Films that contain cobalt with a chosen density of states near the Fermi level

Among 9 films that contain cobalt, one is wanted with a density of states near the Fermi level of 1.256 states/eV per atom, give or take 0.030 states/eV per atom. The density of states near the Fermi level comes from PBE calculations in Quantum ESPRESSO, run for one candidate at a time. Earlier calculations already give the mean nearest-neighbour distance for every candidate, as listed here.

```
candidate      crystal structure    film  mean nearest-neighbour distance (Å)
Co2NiSi6(101)             I4/mmm  11.1 Å                                 2.30
CoGe(110)              CsCl type   4.1 Å                                 2.50
HfCoSi(110)         half-Heusler   4.1 Å                                 2.30
CoMo2S4(100)                C2/m   5.6 Å                                 2.21
CoPd(11-20)                 R-3m   9.4 Å                                 2.52
CoNiSiGe(110)               Pmm2   4.5 Å                                 2.32
CoCuSiGe(010)             Pmn2_1  16.9 Å                                 2.34
CoNiPt2(110)                Pmmm   4.4 Å                                 2.56
Fe3Co2Pd(100)               Cmmm   6.0 Å                                 2.47
```

In earlier results for films that contain cobalt, the ones with a larger mean nearest-neighbour distance mostly had a higher density of states near the Fermi level as well. This serves as a guide for the search.

Starting with CoNiPt2(110), the calculation gives 1.550 states/eV per atom. Since the result is above the target, a crystal with a smaller mean nearest-neighbour distance comes next. Fe3Co2Pd(100), at 2.47 Å, gives 0.846 states/eV per atom. Drawing a straight line through the two latest results, the target should lie near a mean nearest-neighbour distance of 2.52 Å. The closest remaining candidate is CoPd(11-20) (2.52 Å), which yields 1.256 states/eV per atom. That matches 1.256 states/eV per atom within the tolerance, so this crystal is the one sought, found after three runs.